A density of states near the Fermi level of 0.235 states/eV per atom, within 0.004 states/eV per atom, was sought for PdPtTe2 (Pmmm) by varying the strain along [001] under uniaxial stress. All runs were performed with PBE in FLEUR. The crystal structures had previously been relaxed with PBEsol. No settings other than -1.5, 0, +1.5 and +3 % can be used in the calculations.

A first run was made at 0 % and gave 0.182 states/eV per atom. As the value was too low and the direction of change was not yet known, a second run was made at +1.5 %. It gave 0.220 states/eV per atom.

Continuing in the same direction, a run was made at +3 %, which yielded 0.236 states/eV per atom. This lies within the tolerance, and the search was ended after three runs.